For ZrO2 (P2_1/c), we want to find the pressure at which the density comes to 6.491 g/cm³, within 0.030 g/cm³. We answer this with calculations using PET-MAD-S 1.6+D3(BJ) in UPET 0.3.1. Only the following settings are open to us for calculations: 0, 4, 8, 12 and 16 GPa. Any answer must come from one of these.

To start, we run the calculation at 12 GPa. It gives 6.343 g/cm³.

At this point the result is too low. Here a basic fact helps us: pressure raises the density. Following it, we choose 16 GPa for the next run and obtain 6.500 g/cm³. Because this is within the tolerance, the search is finished after two runs.